Finding the share of Li replaced by Ag that brings LiCl (rock salt) to a chosen density

We look for the share of Li replaced by Ag that brings the density of LiCl (rock salt) to 5.00 g/cm³, within 0.20 g/cm³, using PBEsol calculations in VASP. Each candidate setting must come from this list: 0, 25, 50, 75 and 100 %.

The search opens at 0 % with a result of 2.17 g/cm³. No setting lies past the first one, and that first run gives a value that is too low. The search therefore turns to the remaining side and tries 25 %, which produces 3.12 g/cm³. Drawing a straight line through the two latest points puts the target near 74 %. At 75 %, the nearest setting we can use, the value is 4.98 g/cm³. This result lies close enough to the target of 5.00 g/cm³, and the search ends after three runs.